HSE06 calculations in VASP are used to identify, among 10 crystals that contain sulfur, a crystal whose band gap equals 2.9 eV within 0.1 eV. One candidate is calculated at a time. Structural relaxation was performed separately, using r2SCAN, before the properties were computed. The candidates are listed below together with their known mean atomic masses.

| candidate | mean atomic mass (u) |
|---|---|
| Cd5TeSeS3 (R3m) | 86.48 |
| Cd2SeS (Pmmn) | 83.96 |
| ZnCu2GeSe2S2 (Fmm2) | 60.90 |
| Mg2SeS (R-3m) | 39.91 |
| GaAuHg2Se3S (Cm) | 117.11 |
| Cu2ZnSnS4 (Pmn2_1) | 54.93 |
| MgSnPbS3 (P3m1) | 74.40 |
| GaInS2 (I4/mcm) | 62.17 |
| Sr2Au2SeSF2 (P4mm) | 89.78 |
| Zn5TeS4 (I-4m2) | 58.27 |

Earlier results for crystals that contain sulfur show that a higher mean atomic mass mostly goes with a smaller band gap, and this trend is used to guide the choice of candidates.

1. GaInS2 is calculated first and gives 0.0 eV.
2. A lower mean atomic mass is sought next because the value is too low, and Mg2SeS, with a mean atomic mass of 39.91 u, gives 2.9 eV.

This crystal is therefore the one sought, and the search was ended after two runs.